The question addressed was at what strain along [001] under uniaxial stress the density of Al4CuRu (P2_1/m) would be 4.72 g/cm³, with a tolerance of 0.01 g/cm³. It was answered by a series of PBEsol calculations in VASP. Only the settings -3, -1.5, 0, +1.5 and +3 % were accessible to the calculations.

The first run, at +1.5 %, gave 4.69 g/cm³.

The current value was too low, and because stretching a crystal usually lowers its density, the search turned to the side this implied. At -1.5 % the result was 4.74 g/cm³.

A linear estimate from the last two runs placed the target near -0.3 %. The run was made at the closest available setting, 0 %, and gave 4.72 g/cm³.

This met the target of 4.72 g/cm³ within the tolerance, and no further runs were made.